Task: find the biaxial strain in the (0001) plane at which the volume per atom of CoRu3 (P-6m2) reaches 12.45 Å³ within 0.04 Å³, using PBEsol calculations in Quantum ESPRESSO 7.5. The available settings are -2, -1, 0, +1 and +2 %, and no others.

At 0 %: 12.68 Å³.

Because stretching a crystal usually gives it more volume, a value that is too high calls for -1 %. Result: 12.43 Å³. This lies within the tolerance. Done after two runs.